At what biaxial strain in the (110) plane does the in-plane stress of AgF (rock salt) reach 0.121 GPa, within 0.020 GPa? Calculations with LDA in CP2K answer this. For this search, the available settings are -1, -0.5, +0.5 and +1 %. Values in between cannot be calculated.

We start at +1 %. The result is −0.277 GPa.

The first run used the setting at one end of the range. Its result was too low. Only settings on one side remain, so −0.5 % comes next. It gives 0.113 GPa.

It meets the tolerance. In total the search took two runs.